### Selecting among crystals of space group P4/mmm by elastic constant C11

The aim is to identify one of 16 crystals of space group P4/mmm with an elastic constant C11 of 601.14 GPa, accurate to 20.00 GPa, and PBE calculations in the unnamed plane-wave code are carried out candidate by candidate.

As a starting point, the volume per atom of every candidate is available from earlier calculations, and these values are given in the following table.

```
candidate,volume per atom (Å³)
InNi2Ag,14.8
TiTaC2,10.7
Na4Mg2CS2,20.7
CaMgHf2P4,19.4
BaHfFe2O6,11.1
TaVC2,10.3
TiSnPb2O6,13.3
Sr2TiPbO6,14.0
Cs2ZrBr2F4,28.0
SrCaSn2O6,13.6
HfAl2SnO6,10.3
Ba2TaAlO6,13.1
Ba2MnHgS4,30.1
BaSnSO2,18.5
ReWO6,13.7
MnCoNi6,11.2
```

The choice of candidates was guided by earlier results for crystals of space group P4/mmm, in which a larger volume per atom is mostly accompanied by a lower elastic constant C11.

The search starts with CaMgHf2P4, for which the calculation gives 216.21 GPa. Because the last value is too low, TaVC2 is chosen next for its smaller volume per atom of 10.3 Å³, yielding 588.17 GPa. As this result meets the target within the tolerance, this crystal is the one being looked for, and the search was complete after two runs.